### Selecting from crystals of three elements by maximum atomic spin moment

The aim is to find, among 9 crystals of three elements, one with a maximum atomic spin moment of 1.169 μB (tolerance 0.200 μB). Candidates are calculated one by one using r2SCAN in the unnamed plane-wave code. The table below lists the volume per atom of each candidate, taken from earlier calculations.

```
candidate         volume per atom (Å³)
CdCoO2 (P4/nmm)                   11.4
Er3InN (Pm-3m)                    21.7
LaFeO3 (R-3c)                     12.2
Nd2CuO4 (I4/mmm)                  13.2
NdSiO (R-3m)                      18.8
KDyTe2 (R-3m)                     35.9
Ce2CuO4 (I4/mmm)                  13.4
KGdTe2 (R-3m)                     36.3
Ti3NbO8 (Cmmm)                     9.5
```

Earlier results for crystals of three elements show that those with a larger volume per atom mostly have a larger maximum atomic spin moment, and this guided the choice of candidates. The first candidate is Nd2CuO4, with a maximum atomic spin moment of 2.824 μB. The value is above the target, so Ti3NbO8 is chosen for its smaller volume per atom of 9.5 Å³. Its result is 0.208 μB. On a linear estimate the target corresponds to a volume per atom of about 10.9 Å³. Among those left, CdCoO2 lies closest with 11.4 Å³. Its result is 2.503 μB. The search was closed at this point. Its rule, together with the values found so far, narrows the volume per atom of the crystal sought to between 9.5 Å³ and 11.4 Å³. None of the candidates still untried lies within that range, and the closest result remains Ti3NbO8's, at 0.208 μB.